Identifying a crystal with a given transverse speed of sound among crystals of space group Pmm2 that contain phosphorus

For 14 crystals of space group Pmm2 that contain phosphorus, the transverse speed of sound is computed candidate by candidate with PET-OMat-S in UPET until one reaches 2.742 km/s within 0.070 km/s.

The volume per atom of the candidates, known from previous calculations, is listed below.

\begin{tabular}{lr}
\hline
candidate & volume per atom (Å³) \\
\hline
Al6As4PN & 20.389 \\
TaWMo2P4 & 14.899 \\
In3AsP2 & 27.476 \\
TaNbP2 & 16.062 \\
Al2In2As3P & 25.574 \\
Al5GaAsP5 & 21.293 \\
GaTlAsP & 26.055 \\
MgCdPCl & 27.395 \\
Al4SbAsP2 & 23.607 \\
Al3Ga3As2P4 & 21.756 \\
AlGaBiP & 26.619 \\
GaAuAsP & 22.570 \\
AlBSbP & 19.392 \\
ZnSiSbP & 23.538 \\
\hline
\end{tabular}

Previous results for crystals of space group Pmm2 that contain phosphorus establish a tendency for the transverse speed of sound to be lower where the volume per atom is larger. The search makes use of this.

For Al5GaAsP5, the first candidate, the calculated transverse speed of sound is 4.035 km/s. This is above the target, so the next candidate has a larger volume per atom: In3AsP2, with a volume per atom of 27.476 Å³. It gives 2.462 km/s. A straight line through the last two results places the target at a volume per atom of about 26.375 Å³. The closest remaining candidate is AlGaBiP (26.619 Å³), which gives 2.420 km/s. Contrary to the rule, the result for AlGaBiP is further from the target. Volume per atom therefore does not fully control the result. We are below the target and move to Al2In2As3P, whose volume per atom of 25.574 Å³ is smaller. This gives 2.725 km/s. This crystal is therefore identified as the one sought, and no further candidates are examined.